At which biaxial strain in the (0001) plane does AlGa7N8 (P3m1) have a mean nearest-neighbour distance of 1.9128 Å, to within 0.0020 Å? Calculations with PBEsol in VASP are used to answer this. The available settings are -2, -1, 0, +1 and +2 %, and runs at settings in between are not possible.

A first run at −1 % comes out at 1.9234 Å. So far the result is too high. It is known that stretching a crystal usually moves its atoms apart. Following this, the search moves to −2 % and obtains 1.9132 Å. With this result inside the tolerance, no further runs are needed.